### Which biaxial strain in the (0001) plane yields the wanted volume per atom for ScFeBi2O6 (R3)

The volume per atom of ScFeBi2O6 (R3) should come to 13.76 Å³, within 0.04 Å³. The biaxial strain in the (0001) plane that achieves this is sought with PET-OMat-S in UPET 0.3.1. At -1, 0, +1 and +2 % a run is possible, and at no other setting.

Run one: +1 %, giving 13.65 Å³. Current value: too low. It is known that stretching a crystal usually gives it more volume. Accordingly, +2 % comes next and gives 13.85 Å³. With +1 % and +2 % adjacent and the target of 13.76 Å³ between their results, the search can go no further. Each misses the tolerance. The closer one is +2 %, giving 13.85 Å³. A line through both results meets the target at about +1.5 %.